At which biaxial strain in the (0001) plane does the strain normal to the plane of Ni3TeO6 (R3) reach 1.566 %, within 0.200 %? Calculations with SevenNet-0 in SevenNet 0.13.0 answer this. Each candidate setting must come from this list: -2, -1, +1 and +2 %.

At -1 %, the calculation returns 0.823 %. The current value is too low. It is known that a crystal that is stretched in a plane usually gets thinner across it, so the search shifts to -2 % and finds 1.697 %. That meets the target of 1.566 % within the tolerance, so no further runs are needed.